At which share of Si replaced by Ge does the density of TiSi2 (Fddd) reach 4.5 g/cm³, within 0.1 g/cm³? Calculations with r2SCAN in VASP answer this. Only the settings 0, 25, 50, 75 and 100 % are available for a run, and the search stays within them.

We start at 100 % and obtain 6.8 g/cm³. The search starts at the end of the available range, but the value there is too high. As a result, every remaining candidate lies on one side, and 50 % comes next. It yields 5.5 g/cm³. Drawing a straight line through the last two results, we expect the target at about 12 %. The closest setting we can use is 0 %, which yields 4.1 g/cm³. A straight line through the last two runs reaches the target at about 14 %. The nearest available setting is 25 %, and it gives 4.8 g/cm³. The search ends without a setting that fits. The results for the neighbours 0 % and 25 % enclose the target of 4.5 g/cm³, but each misses it by more than the tolerance. The best available choice is 25 %, which gives 4.8 g/cm³, while a straight line between the two points reaches 4.5 g/cm³ at about 14 %.

The next table sums up the runs in the order in which the text describes them.

```
share replaced (%)	density (g/cm³)
100	6.8
50	5.5
0	4.1
25	4.8
```